# Search among crystals of space group Pmm2 for a set transverse speed of sound

Task: find which of 12 crystals of space group Pmm2 has a transverse speed of sound of 5.9 km/s, within 0.1 km/s. The transverse speed of sound is calculated for one candidate at a time, with GFN1-xTB in tblite.

Earlier runs already give the mean nearest-neighbour distance for all candidates. See the table.

```
candidate	mean nearest-neighbour distance (Å)
Al4AsP3	2.3910
AlGa3SbP3	2.4414
Al5BAs6	2.2989
B3AsP2	1.9907
B4SbAsP2	2.0250
Al3Ga3AsP5	2.4053
GaIn5BiP5	2.5914
Si5Ge6Sn	2.4648
GaAl3As4	2.4248
GaInAsP	2.4958
In2AsP	2.5981
Al3BAsP3	2.2849
```

Guide for the choice: among crystals of space group Pmm2, a larger mean nearest-neighbour distance has mostly come with a lower transverse speed of sound in earlier results.

We start with GaAl3As4. Result: 2.6 km/s. Below target. Next candidate: B3AsP2, whose mean nearest-neighbour distance is smaller at 1.9907 Å. Result: 5.9 km/s. That matches the target of 5.9 km/s. This is the crystal sought.